**Selecting among films that contain silicon by density of states near the Fermi level**

Which of 12 films that contain silicon has a density of states near the Fermi level of 1.211 states/eV per atom, within 0.030 states/eV per atom? The density of states near the Fermi level is determined for one candidate at a time with the unnamed code using r2SCAN. Earlier calculations provide the mean nearest-neighbour distance for every candidate, as summarised below.

| candidate | crystal structure | film | mean nearest-neighbour distance (Å) |
|---|---|---|---|
| Co2PdSi6(10-10) | P-3m1 | 6.5 Å | 2.2809 |
| TiRu2Si(110) | Heusler | 6.3 Å | 2.5237 |
| ZrHfCo4Si4(010) | C2/m | 7.4 Å | 2.3168 |
| HfTiSi4(010) | Amm2 | 7.2 Å | 2.4783 |
| W2MoSi4Ge2(100) | Fmm2 | 4.6 Å | 2.5451 |
| W2SiGe(11-20) | P-6m2 | 6.3 Å | 2.5256 |
| TiTaSi4(110) | – | 8 Å, Si at the surface | 2.5064 |
| PtSi(100) | Pnma | 11.2 Å | 2.3862 |
| Ti2SiC(010) | Pmc2_1 | 14.1 Å | 2.1902 |
| MnAl2Si(10-10) | P6_3/mmc | 3.4 Å | 2.2243 |
| Zr3Ti3SiGe2(10-10) | P-62m | 6.1 Å | 2.6384 |
| Si6GeC(11-20) | R3m | 7.4 Å | 2.1623 |

Earlier results for films that contain silicon show that those with a larger mean nearest-neighbour distance mostly have a higher density of states near the Fermi level, and this trend guided the choice of candidates.

Calculated first, ZrHfCo4Si4(010) has a density of states near the Fermi level of 0.907 states/eV per atom. Since the target is undershot, the next candidate is HfTiSi4(010), whose mean nearest-neighbour distance is larger at 2.4783 Å, and it returns 0.664 states/eV per atom. The value for HfTiSi4(010) departs from the target rather than approaching it, a reminder that the mean nearest-neighbour distance is not the only factor involved. Because the last value is too low, Zr3Ti3SiGe2(10-10) is chosen next for its larger mean nearest-neighbour distance of 2.6384 Å, yielding 1.228 states/eV per atom. As this result meets the target within the tolerance, this crystal is the one being looked for, and the search was complete after three runs.